# Finding the biaxial strain in the (0001) plane at which VCrS4 (P-6m2) reaches a set density

Question: which biaxial strain in the (0001) plane gives VCrS4 (P-6m2) a density of 4.071 g/cm³, within 0.010 g/cm³? It is answered by runs with PBE+D3(BJ) in GPAW. At settings other than -1.5, -0.75, 0, +0.75 and +1.5 %, no runs are possible.

A first calculation at 0 % yields 4.013 g/cm³. Next step: -0.75 %, chosen because the value is too low and stretching a crystal usually lowers its density. This run gives 4.064 g/cm³. Here the result meets the target of 4.071 g/cm³ within the tolerance, and the search is finished.